Sought: which of 10 crystals that contain gallium has a transverse speed of sound of 2.456 km/s, within 0.050 km/s. The transverse speed of sound is calculated with PBEsol in the unnamed plane-wave code, one candidate at a time. Values of volume per atom from earlier calculations are given for each candidate in the table below.

```
candidate,volume per atom (Å³)
AlGaS5 (I-4),20.061
Ga3InN4 (Cm),12.347
AlGa2InO6 (R3),10.131
AlGaIn2S6 (P-6m2),20.656
GaAlSb2 (I-42d),28.862
GaInCu2O4 (C2/m),12.258
NbGaF6 (R-3),22.313
Zn3Ga3SbAs2S3 (Cm),21.980
Al3Ga2As5 (R3m),22.775
AlGa3Sb2As2 (Cm),25.606
```

Earlier results for crystals that contain gallium show that those with a larger volume per atom mostly have a lower transverse speed of sound. This was used to guide the choice.

AlGa2InO6 is calculated first. Its transverse speed of sound comes out as 3.809 km/s. Since the last value exceeds the target, a candidate with a larger volume per atom is chosen. AlGaS5 (20.061 Å³) gives 3.037 km/s. The last two results, joined by a straight line, point to a volume per atom of about 27.534 Å³. Nearest among those left is GaAlSb2 (28.862 Å³), which gives 2.482 km/s. The crystal sought has been found.